## A target formation energy among crystals of space group I-4m2 that contain nitrogen

Calculations with PET-MAD-S 1.6 in UPET are run on one candidate at a time to find which of 12 crystals of space group I-4m2 that contain nitrogen has a formation energy of -0.69 eV/atom, within 0.07 eV/atom. The table sets out the volume per atom of every candidate, as known from earlier calculations.

| candidate | volume per atom (Å³) |
|---|---|
| TiSeSN2 | 14.4 |
| YAlIn2N4 | 12.2 |
| ZrHf2TiN4 | 11.3 |
| AlGa2Sb2N | 22.1 |
| Al3Ga5N8 | 11.0 |
| B3PN2 | 7.6 |
| ZrHfW2N4 | 10.9 |
| LiTa2InN4 | 10.6 |
| AlGa2As2N | 18.5 |
| YSc2AlN4 | 11.6 |
| Au4IN | 20.0 |
| TiNbCN | 10.5 |

For crystals of space group I-4m2 that contain nitrogen, earlier data link a larger volume per atom to a higher formation energy in most cases, and this steers the selection.

1. A first calculation, for TiNbCN, gives -1.26 eV/atom.
2. The last result is too low, so a crystal with a larger volume per atom comes next: TiSeSN2, at 14.4 Å³. It gives -0.03 eV/atom.
3. By a linear estimate, the target corresponds to a volume per atom of about 12.3 Å³. Of the remaining candidates, YAlIn2N4 is closest at 12.2 Å³. Its result is -0.67 eV/atom.

This crystal is the one sought, and the search ends.